Goal: find one of 11 crystals of space group P-3m1 with a mean nearest-neighbour distance of 2.099 Å, within 0.020 Å. Candidates are calculated one by one with SevenNet-0 in SevenNet. The mean atomic mass is already known for each candidate:

```
candidate	mean atomic mass (u)
Al2Cu9Ru	60.6
YBiO3	69.2
MnCr2Sb3	87.4
HfTiN2	63.6
CoNiAs2	66.9
Ti2VCN2	31.1
Nb2GeO6	39.4
TiNbAlC	44.9
TiNb2O6	36.6
BaAg2Se2	102.2
Fe2Si	46.6
```

In earlier results for crystals of space group P-3m1, the mean atomic mass and the mean nearest-neighbour distance mostly rise together. A higher mean atomic mass points to a larger mean nearest-neighbour distance. This guides the search. We start with TiNbAlC. It gives 2.336 Å. This is too high. So a crystal with a lower mean atomic mass is next: TiNb2O6, with 36.6 u. It gives 2.127 Å. The result is above the target. Next is Ti2VCN2, whose mean atomic mass is lower, at 31.1 u. It gives 2.109 Å. The search is complete. This is the crystal it was looking for.